One candidate at a time, PBE calculations in SIESTA 5.4.2 give the formation energy of 11 crystals that contain hafnium, until one reaches -1.90 eV/atom within 0.08 eV/atom.

The table lists the volume per atom of the candidates, taken from earlier calculations.

| candidate | volume per atom (Å³) |
|---|---|
| Hf2TiVSi4 (Pmmm) | 15.851 |
| ZrHfCo4Ge4 (Cmmm) | 14.847 |
| HfTi2N3 (P-3m1) | 10.393 |
| ZrHf2SnO8 (Immm) | 12.942 |
| HfWO4 (Cmmm) | 12.220 |
| ZrHfS4 (Pmmn) | 20.717 |
| HfTaC2 (P4/nmm) | 11.847 |
| ScHf3N (Cmcm) | 18.631 |
| HfPtSi (half-Heusler) | 18.961 |
| Hf4TiN5 (C2/m) | 11.420 |
| HfPdSn (half-Heusler) | 23.557 |

The choice is guided by earlier results for crystals that contain hafnium: where the volume per atom is larger, the formation energy is mostly higher as well. First, Hf2TiVSi4 is calculated: -0.39 eV/atom. To lower the result, HfTi2N3 is chosen for its smaller volume per atom of 10.393 Å³. It gives -1.91 eV/atom. The result meets the target of -1.90 eV/atom within tolerance, and the search ends with this crystal after two runs.